Search over biaxial strain in the (0001) plane for a chosen Fermi velocity in TiTaN2 (P3m1)

Runs with rSCAN in VASP are used to find the biaxial strain in the (0001) plane at which TiTaN2 (P3m1) has a Fermi velocity of 2.83 ×10⁵ m/s, to within 0.02 ×10⁵ m/s. All crystal structures were relaxed beforehand with r2SCAN. Calculations are available only at the following settings: 0, +0.8, +1.6 and +2.4 %.

The first run, at 0 %, gives 2.78 ×10⁵ m/s.

With the first value too low at an end of the available range, all remaining settings lie on one side of it. Next comes +1.6 %, at which the result is 2.97 ×10⁵ m/s.

The target lies between the results at 0 % and +1.6 %, so the next run is at +0.8 %, between the two. It gives 2.86 ×10⁵ m/s.

The search ends without a suitable setting. The target of 2.83 ×10⁵ m/s lies between the results for the adjacent settings 0 % and +0.8 %, yet both fall outside the tolerance. The closer of the two is +0.8 %, with 2.86 ×10⁵ m/s. A straight line between them reaches the target at roughly +0.50 %.

The following table gives each of these runs in turn, in the order in which they were carried out.

```
strain (%)	mean Fermi velocity (×10⁵ m/s)
0	2.78
1.6	2.97
0.8	2.86
```